**Strain normal to the plane of Si7Sn9 (Cmm2) as a function of biaxial strain in the (001) plane**

For Si7Sn9 (Cmm2), we look for the biaxial strain in the (001) plane at which the strain normal to the plane equals −1.542 % within a tolerance of 0.100 %. The answer is found by running PBEsol calculations in GPAW 26.7.0 at several settings. Calculations in this data set can be run only at -1.6, -0.8, +0.8 and +1.6 %, and no intermediate settings are available.

The search begins at +0.8 %, where the result is −0.749 %.

The result up to here was too high. Given that a crystal that is stretched in a plane usually gets thinner across it, the appropriate next setting was +1.6 %, and it gave −1.518 %. With this the search was complete, since the result is within the tolerance.